The goal is a work function of 5.61 eV, within 0.02 eV. The candidates are 8 sheets that contain tantalum. We compute them one by one using LDA in SIESTA. Earlier calculations already give the mean nearest-neighbour distance for each candidate. The table shows them.

```
candidate                    form  mean nearest-neighbour distance (Å)
TaSnS4                   2 layers                               2.4569
HfTaSn2S8            single layer                               2.4954
Ta2PbS6              single layer                               2.4941
TaS2       turned 180°, S over Ta                               2.4455
TaWS4                single layer                               2.4071
TaMoSe4                  2 layers                               2.5504
TaSe2                    3 layers                               2.5806
Ta2PdS6              single layer                               2.3842
```

Earlier results give us a hint for sheets that contain tantalum. Those with a larger mean nearest-neighbour distance mostly have a smaller work function. We let this guide the choice.

We calculate HfTaSn2S8 first and get 5.99 eV.

The result is too high, so the next mean nearest-neighbour distance should be larger. TaSe2 has 2.5806 Å. It gives 5.06 eV.

Use the last two results for a linear estimate. It gives a mean nearest-neighbour distance near 2.5302 Å. The best match left is TaMoSe4, at 2.5504 Å, which gives 5.76 eV.

Look at the window first. By our rule and the results, the mean nearest-neighbour distance we want sits between 2.5504 Å and 2.5806 Å. Now look at what is left to try. Nothing untried lands between those two values. The nearest result came from TaMoSe4, with 5.76 eV.